## Search for the biaxial strain in the (0001) plane that gives SrCa2F6 (P-3m1) a target density

At which biaxial strain in the (0001) plane does SrCa2F6 (P-3m1) have a density of 3.811 g/cm³? A deviation of up to 0.007 g/cm³ is accepted. The search uses PBEsol calculations run in Quantum ESPRESSO. Only the settings -3.6, -2.4, -1.2 and 0 % are available for runs.

Run 1: 0 %. Result: 3.676 g/cm³. The last result was too low. It follows from physics that stretching a crystal usually lowers its density. The search accordingly proceeds to −2.4 %. The run gives 3.767 g/cm³.

By a straight line through the last two points, the target lies near −3.6 %. −3.6 % is the nearest setting available. It yields 3.812 g/cm³. This lies within the tolerance. The search ends after three runs.

Below, the runs are listed in the order in which they were carried out.

```
strain (%)  density (g/cm³)
0                     3.676
−2.4                  3.767
−3.6                  3.812
```